Which of the crystals of space group I4_1/amd has the wanted density

Target: a density of 7.419 g/cm³, within 0.200 g/cm³, among 14 crystals of space group I4_1/amd. Candidates are computed in turn with SevenNet-l3i5 in SevenNet 0.13.0. Below, the mean atomic mass of each candidate, known in advance.

| candidate | mean atomic mass (u) |
|---|---|
| V2AlO4 | 28 |
| ZrO2 | 41 |
| LaPO4 | 39 |
| ZnHgO2 | 74 |
| ScAsO4 | 31 |
| LiInO2 | 38 |
| TaO2 | 71 |
| CrB | 31 |
| Mg2AgSn2 | 79 |
| Ta2N | 125 |
| HfGeO4 | 53 |
| TaBO4 | 43 |
| Mo2N | 69 |
| YPO4 | 31 |

Among crystals of space group I4_1/amd, those whose mean atomic mass is higher have mostly shown a higher density in earlier results. The search uses this as a guide.

The search starts with LaPO4, which gives 4.622 g/cm³. The result is too low. Next comes Mo2N, whose mean atomic mass is higher (69 u). It gives 9.318 g/cm³. A straight line through the last two results puts the target at a mean atomic mass of about 57 u. Of those left, HfGeO4 comes nearest (53 u) and gives 7.376 g/cm³. This crystal fits the target, so the search stops here.